Among 13 crystals of three elements, find one with a band gap of 6.00 eV (tolerance 0.20 eV). Calculations: HSE06 in VASP 6.6.1, one candidate per run. Geometries come from an earlier relaxation with PBEsol. The table gives the mean atomic mass, known beforehand for all candidates.

```
candidate     structure  mean atomic mass (u)
TaVO5              Cmcm                    45
MgIn2Te4            I-4                   109
InCuO2             R-3m                    53
ZrSi3O8             R3m                    25
YGaN2             P-4m2                    47
ScPtSb     half-Heusler                   121
Si3GeO8            Pmmm                    24
Ga3SbP2            Imm2                    65
Al3AsP2           I-4m2                    36
AlGaO3              R3m                    29
Ga2SbAs            P3m1                    84
MgZn3O4            Amm2                    36
WMoO6              Cmm2                    47
```

Going by past results for crystals of three elements, those with a higher mean atomic mass mostly show a smaller band gap, and the candidate is chosen accordingly.

I started with Al3AsP2. Its band gap comes out as 2.19 eV. Fell short. Next, Si3GeO8, whose mean atomic mass is lower at 24 u, gives 6.01 eV. This crystal fits, so the search stops.